To establish the biaxial strain in the (10-10) plane at which the volume per atom of CaCdF4 (R-3m) equaled 14.190 Å³ to within 0.010 Å³, a series of PET-OMat-S calculations was run in UPET. Only the settings 0, +0.75, +1.5 and +2.25 % were available for the calculations.

We started at 0 % and obtained 13.905 Å³.

Because stretching a crystal usually gives it more volume and the last result was too low, the search proceeded to +1.5 %. This run gave 14.094 Å³.

A linear estimate from the last two runs placed the target near +2.26 %. The run at +2.25 %, the closest available setting, yielded 14.196 Å³.

This value fell within the tolerance, so the search was concluded after three runs.

For reference, the complete set of runs is tabulated below in the order of execution.

```
strain (%)	volume per atom (Å³)
0	13.905
1.5	14.094
2.25	14.196
```